### Selection of a crystal of prescribed density from crystals that contain hafnium

Which of 16 crystals that contain hafnium has a density of 6.30 g/cm³ (tolerance 0.30 g/cm³)? Candidates are evaluated sequentially with SevenNet-0 in SevenNet 0.13.0. The following table lists the known mean atomic mass of each candidate.

| candidate | mean atomic mass (u) |
|---|---|
| HfTi2PbO6 (P4/mmm) | 57.74 |
| ZrHf2CN2 (Imm2) | 81.37 |
| KScHfSnO6 (Pm) | 47.72 |
| ZrHf2CN2 (C2) | 81.37 |
| HfTaN2 (P-6) | 96.86 |
| HfWSi2 (Pmc2_1) | 104.62 |
| Hf2TiO6 (Immm) | 55.65 |
| HfTiO4 (C2/m) | 48.39 |
| NaLaHf2O6 (P4/mmm) | 61.49 |
| HfNiSi2Ge2 (F222) | 73.10 |
| KEuHfNbO6 (F-43m) | 55.84 |
| ZrHf2GeO8 (Amm2) | 54.07 |
| HfMoCN (I-4m2) | 75.11 |
| HfVO4 (I-4m2) | 48.90 |
| HfC (zinc blende) | 95.25 |
| Hf2Ta5C7 (I4/mmm) | 96.13 |

For crystals that contain hafnium, a higher density is mostly found together with a higher mean atomic mass, according to earlier results. Candidates are chosen accordingly.

The search starts with Hf2TiO6: 8.89 g/cm³. Since the result is too high, the next candidate has a lower mean atomic mass. KScHfSnO6, with 47.72 u, gives 5.58 g/cm³. A straight line through the last two results places the target at a mean atomic mass of about 49.44 u. The closest remaining candidate is HfVO4 (48.90 u), which gives 6.33 g/cm³. With this result, the crystal matching the target of 6.30 g/cm³ is found.